**BaSrHf2O6 (Fm-3m): adjusting biaxial strain in the (001) plane to reach a required density**

We seek the biaxial strain in the (001) plane for which the calculated density of BaSrHf2O6 (Fm-3m) equals 8.20 g/cm³ within 0.04 g/cm³. All runs use PET-OMAD-S in UPET. Runs can be carried out at -3, -1.5, 0, +1.5 and +3 %, and at no other setting.

The search starts at 0 %. The result there is 8.02 g/cm³. The value so far is too low. Since stretching a crystal usually lowers its density, the next setting is -1.5 %, which gives 8.21 g/cm³. This agrees with the target of 8.20 g/cm³ to within the tolerance, which ends the search after two runs. Linear interpolation between the runs places the exact value 8.20 g/cm³ at roughly -1.42 %.